The task is set for NbPSe (Immm). At which share of Se replaced by S does its volume per atom come to 16.716 Å³, within 0.060 Å³? Calculations with PBEsol in the unnamed plane-wave code are used to answer this. Calculations can be carried out at 0, 25, 50, 75 and 100 %, and at no other settings.

The starting point is 0 %. There, 17.030 Å³ is found. Too high a value was returned by the first run. That run had been made at an extreme setting. For this reason the remaining candidates all lie on one side, and 50 % is taken next. The result is 16.451 Å³. The target is placed at about 27 % by a straight line through the last two runs. The run at 25 %, the nearest setting, gives 16.738 Å³. This lies within the tolerance of the target. The search is finished after three runs.

All runs described above are listed below in the order in which they were made.

| share replaced (%) | volume per atom (Å³) |
|---|---|
| 0 | 17.030 |
| 50 | 16.451 |
| 25 | 16.738 |